This search determines which of 13 crystals that contain lead reaches a maximum zone-centre phonon frequency without LO shift of 460.54 cm⁻¹ within 20.00 cm⁻¹. The maximum zone-centre phonon frequency without LO shift is obtained with SevenNet-0 in SevenNet 0.13.0, for one candidate per run.

For each candidate, the bulk modulus from earlier calculations is as follows.

| candidate | structure | bulk modulus (GPa) |
|---|---|---|
| Pb2SeS | P4/mmm | 46.51 |
| TiPbTeO2 | P4/mmm | 87.60 |
| MoSnPbO6 | P312 | 77.19 |
| Sr3PbF8 | Pm-3m | 63.06 |
| SrNb2PbO6 | P4/mmm | 169.14 |
| LaAl2Pb2 | P-3m1 | 43.44 |
| SnPb3Te3Se | P4/mmm | 39.83 |
| Ba6SnPbO2 | Fm-3m | 42.21 |
| FePbCO2 | P4/mmm | 92.13 |
| Sr6SnPbO2 | Fm-3m | 43.28 |
| ZnPdPb2O6 | R3 | 104.36 |
| YGaPb | P-62m | 55.20 |
| Ti2Pb2P3F3 | Pmmm | 88.58 |

The choice is guided by earlier results for crystals that contain lead: in these, the maximum zone-centre phonon frequency without LO shift is mostly higher where the bulk modulus is higher.

1. The search begins with Ba6SnPbO2, which gives 273.71 cm⁻¹.
2. To raise the result, TiPbTeO2 is chosen, whose bulk modulus is higher (87.60 GPa). Its value is 313.96 cm⁻¹.
3. Since the value falls short of the target, the search moves to a higher bulk modulus. ZnPdPb2O6, at 104.36 GPa, gives 466.53 cm⁻¹.

This is the crystal that was looked for. No further candidates are examined.